Worked exercise: screening crystals of space group Imm2 for a given effective electron mass

Out of 13 crystals of space group Imm2, the aim was to find one with an effective electron mass of 0.9 mₑ, allowing 0.1 mₑ. Candidates were calculated one after another with PBEsol in Quantum ESPRESSO 7.5.

From earlier calculations, the minimum direct gap was available for all candidates, as shown here.

| candidate | minimum direct gap (eV) |
|---|---|
| BaCaTi2O6 | 2.309 |
| Al3In2As3P2 | 1.176 |
| BaSrZr2O6 | 3.600 |
| Ti2SiGeO8 | 1.414 |
| Al3In2As4P | 0.980 |
| Al2Ga3N5 | 2.545 |
| Al3AsPN | 0.406 |
| Ga2In3AsP4 | 0.501 |
| Cd5Te2Se2S | 0.398 |
| Sc2AlN3 | 2.469 |
| YScBN3 | 0.785 |
| Al5B2P7 | 0.784 |
| CaSi6N8 | 3.487 |

For crystals of space group Imm2, earlier results indicated that a larger minimum direct gap mostly went with a larger effective electron mass. We used this to choose among the candidates.

1. The search started with CaSi6N8. Its effective electron mass was 1.5 mₑ.
2. Since the last result was too high, a candidate with a smaller minimum direct gap was taken. For BaCaTi2O6 (2.309 eV), 0.9 mₑ was obtained.

The result was within the tolerance of the target, which identified this crystal as the one sought.